Which of 9 crystals of space group P2_1/c that contain phosphorus reaches a band gap of 0.45 eV, within 0.10 eV? We compute candidates one by one using PBEsol in the unnamed plane-wave code. Earlier calculations give the volume per atom for each candidate, listed in the table below.

| candidate | volume per atom (Å³) |
|---|---|
| RuPSe | 16.04 |
| MgAlPO5 | 12.50 |
| VP2O7 | 13.09 |
| ZnP4 | 17.75 |
| CdP4 | 20.07 |
| RuOsP4 | 14.42 |
| CuP2 | 15.59 |
| AgP2 | 18.26 |
| MgInPO5 | 12.85 |

For crystals of space group P2_1/c that contain phosphorus, earlier results link a larger volume per atom to a smaller band gap in most cases. That guides which candidate comes next.

We begin the search at ZnP4, which yields 0.00 eV. The result lies below the target. Next is RuPSe, whose volume per atom is smaller (16.04 Å³), and it yields 0.31 eV. We fit a straight line to the last two results and find a volume per atom of about 15.27 Å³. Among the rest, CuP2 (15.59 Å³) is nearest. It gives 0.74 eV. The search stops here after three runs. The results so far and the search rule put the wanted volume per atom between 15.59 Å³ and 16.04 Å³, but none of the untried candidates falls in that range. The closest result is 0.31 eV for RuPSe.